# Search among crystals that contain palladium for a wanted density

The task was to find which of 12 crystals that contain palladium had a density of 9.376 g/cm³, within 0.300 g/cm³. The density was calculated with SevenNet-l3i5 in SevenNet for one candidate at a time. The table below gives the mean atomic mass of every candidate, which was known beforehand.

<table>
<tr><th>candidate</th><th>structure</th><th>mean atomic mass (u)</th></tr>
<tr><td>NiPdGe</td><td>P-62m</td><td>79.2</td></tr>
<tr><td>PdP2</td><td>C2/c</td><td>56.1</td></tr>
<tr><td>TiPd3</td><td>Cu3Au type</td><td>91.8</td></tr>
<tr><td>BaPd2AsP</td><td>P4mm</td><td>91.2</td></tr>
<tr><td>TiPdSi4</td><td>Amm2</td><td>44.4</td></tr>
<tr><td>Co3Ni2Pd</td><td>P-3m1</td><td>66.8</td></tr>
<tr><td>Pd2PtRuSi4</td><td>Pm</td><td>77.7</td></tr>
<tr><td>InAuPd3</td><td>Cm</td><td>126.2</td></tr>
<tr><td>Ag2PdSiO4</td><td>I-4m2</td><td>51.8</td></tr>
<tr><td>NiPdW2</td><td>Pmmm</td><td>133.2</td></tr>
<tr><td>PdRu</td><td>P-3m1</td><td>103.7</td></tr>
<tr><td>PdBi2</td><td>C2/m</td><td>174.8</td></tr>
</table>

Among crystals that contain palladium, earlier results indicated that the density was mostly higher where the mean atomic mass was higher. The search was guided by this.

First, TiPd3 was calculated, giving a density of 10.049 g/cm³.

Because the last result was too high, NiPdGe, with a lower mean atomic mass of 79.2 u, was calculated next and gave 9.497 g/cm³.

That result matched 9.376 g/cm³ within the tolerance, so the search stopped after two runs.